Among 8 crystals that contain magnesium, one with a minimum optical phonon frequency of 70 cm⁻¹, within 2 cm⁻¹, is sought. Each candidate gets its own MACE-MPA-0+D3(BJ) calculation in MACE 0.3.16.

The mean atomic mass is already known for every candidate and is listed below.

```
candidate          mean atomic mass (u)
Mg2ZnCd2S5 (Imm2)                  49.9
MgHgS2 (P3m1)                      72.3
Mg4SiGeO8 (F-43m)                  23.3
Mg4ZrTiO8 (C2/m)                   26.0
MgZnSe2 (P3m1)                     61.9
MgZn2Se3 (P3m1)                    65.3
Mg2ZnCdO4 (R3m)                    36.3
Mg2CdAs2 (P-3m1)                   62.2
```

Guide for the choice: in earlier results for crystals that contain magnesium, mean atomic mass and minimum optical phonon frequency mostly move in opposite directions, a higher mean atomic mass with a lower minimum optical phonon frequency.

1. Mg4SiGeO8 is calculated first and gives 197 cm⁻¹.
2. Since the value is too high, MgZn2Se3 is tried next for its higher mean atomic mass of 65.3 u. It gives 26 cm⁻¹.
3. A linear estimate from the last two results points to a mean atomic mass near 54.5 u. The closest remaining candidate is Mg2ZnCd2S5, at 49.9 u, which gives 38 cm⁻¹.
4. To raise the result, the next crystal has a lower mean atomic mass: Mg2ZnCdO4 (R3m), at 36.3 u. Its calculation gives 96 cm⁻¹.

Ending the search here. From the results so far and the guiding rule, the wanted crystal should have its mean atomic mass between 36.3 u and 49.9 u. No candidate left untried falls between these values. Closest so far: Mg2ZnCdO4 (R3m) at 96 cm⁻¹.